At which pressure does the lattice parameter c of Ca2ZrTiO6 (P4/mmm) reach 3.91 Å, within 0.01 Å? This was determined with PET-OMAD-S+D3(BJ) calculations in UPET. Runs are restricted to 0, 2, 4 and 8 GPa.

The first run, at 0 GPa, gives 3.97 Å. The value obtained so far is too high. Since pressure usually shortens the lattice parameters, the next run uses 4 GPa, which gives 3.94 Å. The linear estimate based on the last two runs is about 8.0 GPa. Running at the nearest available setting, 8 GPa, yields 3.92 Å. The result meets the target of 3.91 Å within the tolerance, which ends the search.